Finding the strain along [11-20] under uniaxial stress that gives ZnHgS2 (P3m1) a chosen uniaxial stress

At which strain along [11-20] under uniaxial stress does the uniaxial stress of ZnHgS2 (P3m1) reach 1.7 GPa, to within 0.2 GPa? Calculations with Stillinger-Weber in LAMMPS 22 Jul 2025 are used to find out. Runs are possible at -2, -1, +1 and +2 % and at no other settings.

Starting at -1 %, we obtain -0.8 GPa. So far the result is too low. Given that more stretching needs more tensile stress, the setting on the side indicated is +1 %, and it yields 0.9 GPa.

The last two points, joined by a straight line, reach the target at about +1.9 %. The closest available setting, +2 %, gives 1.7 GPa. That is close enough to the target to count, and the search ends here.

Below, the runs just described are listed in the order in which they took place.

\begin{tabular}{lr}
\hline
strain (\%) & uniaxial stress (GPa) \\
\hline
-1 & -0.8 \\
1 & 0.9 \\
2 & 1.7 \\
\hline
\end{tabular}